Finding the pressure that gives HgTe (P3_121) the volume per atom we want

Our goal here is a volume per atom of 28.590 Å³ for HgTe (P3_121), within 0.200 Å³. We vary the pressure and calculate each setting with PW91 in SIESTA 5.4.2. Here the calculations cover 0, 1, 2, 3 and 4 GPa and no other settings.

Our first try is at 0 GPa, and it comes out at 29.900 Å³.
Right now we are too high. Here the physics helps: pressure lowers the volume per atom. That points us to 2 GPa, which gives 28.516 Å³.
That is within the tolerance, so we stop here after two runs.
An interpolation between the runs gives about 1.89 GPa for exactly 28.590 Å³.